Finding the pressure that gives MnZnAlCu (P4mm) a chosen density

At what pressure does the density of MnZnAlCu (P4mm) reach 7.028 g/cm³, to within 0.030 g/cm³? We answer this with calculations using PBE in VASP. The choice is restricted to 0, 4, 8 and 12 GPa, since these are the only settings at which a run can be made.

Our first calculation is made at 0 GPa. It gives 6.605 g/cm³. So far the value is too low. Physics gives a clear hint here: pressure raises the density. Following that hint, we move to 4 GPa and obtain 6.824 g/cm³.

The last two points, joined by a straight line, reach the target at about 7.7 GPa. At 8 GPa, the nearest setting, the result is 7.019 g/cm³. This result lies within the tolerance, which completes the search.